### Worked example: which strain along [001] under uniaxial stress yields the wanted minimum direct gap for Al2GaB2N5 (Cm)

The task is to find the strain along [001] under uniaxial stress that brings the minimum direct gap of Al2GaB2N5 (Cm) to 3.00 eV, within 0.01 eV. Each run is a calculation with PBEsol in Quantum ESPRESSO. The allowed settings are -2, -1, 0, +1 and +2 %, and no others.

We begin at 0 %. The result is 2.98 eV. This is too low. One run alone does not tell us which way to go, so we try -1 %. It gives 2.95 eV.

We draw a straight line through the last two results. It meets the target near +0.7 %. We run at +1 %, the closest setting, and get 3.00 eV. This is within the tolerance. The search ends here.